I have 10 crystals of two elements to choose from, and I want one with a mean nearest-neighbour distance of 2.7563 Å within 0.0200 Å. I compute the mean nearest-neighbour distance for one candidate at a time, with PBE in CP2K.

For every candidate I already have the mean atomic mass, given in this table.

```
candidate         mean atomic mass (u)
SrPb (P4/mmm)                   147.41
Li3Zn (I4/mmm)                   21.55
NbAl2 (I4/mmm)                   48.96
CdHg2 (P6/mmm)                  171.20
GaIn2 (P-62m)                    99.79
Al3Ir (C2/m)                     68.29
YNb (R-3m)                       90.91
Sc3Cd (P6_3/mmc)                 61.82
NbMn (R-3m)                      73.92
MgO2 (I4_1/amd)                  18.77
```

Earlier results for crystals of two elements indicate that the mean nearest-neighbour distance tends to be larger when the mean atomic mass is higher, so I chose candidates with this in mind.

First I calculated GaIn2, and the mean nearest-neighbour distance is 3.1381 Å. The value is above the target. I therefore chose NbAl2, with its lower mean atomic mass of 48.96 u, and got 2.7446 Å. This crystal meets the target of 2.7563 Å, and I stopped the search here.